## Searching crystals that contain lithium for a target band gap

Task: find which of 13 crystals that contain lithium has a band gap of 2.8 eV within 0.2 eV, calculating the band gap with PBE+D3(BJ) in SIESTA for one candidate at a time. The mean atomic mass, already known, is listed for each candidate:

```
candidate	structure	mean atomic mass (u)
LiBr	CsCl type	43
NaLiBr2	P4/mmm	47
Li2BeSiO4	Pc	14
Li2O	antifluorite	10
Li2SO4	P2_1/c	16
LiAlSi2N4	I-4	18
BaLiTeF	P4/nmm	73
Li3LaBi2	P-3m1	96
Li2S	antifluorite	15
BaLi4N2	I4_1/amd	28
Li2CuF4	P2_1/c	22
Ba2NaLiBi2	P-62m	120
LiBr	zinc blende	43
```

For crystals that contain lithium, earlier results link a higher mean atomic mass mostly to a smaller band gap. The next candidate is picked accordingly.

The first candidate is Li2BeSiO4, with a band gap of 6.1 eV. Too high. Next is BaLiTeF, whose mean atomic mass is higher (73 u). Result: 2.9 eV. The answer is BaLiTeF, at 2.9 eV, found in two runs.